### Strain along a shortest lattice vector under uniaxial stress required for a target mean nearest-neighbour distance in SnS2 (single layer)

Target: a mean nearest-neighbour distance of 2.6131 Å for SnS2 (single layer), within 0.0010 Å. Variable: strain along a shortest lattice vector under uniaxial stress. Method: PBE in SIESTA 5.4.2. The available settings are limited to 0, +1, +2 and +4 %.

First run, at 0 %: 2.6248 Å.

Run one sat at the edge of the available settings and came out too high. With one side left to search, +1 % is next. Result: 2.6186 Å.

From a straight line through the two latest results, the target is expected near +1.9 %. At +2 %, the nearest setting available, the result is 2.6125 Å.

The target is 2.6131 Å, and this result is within tolerance. The search ends after three runs.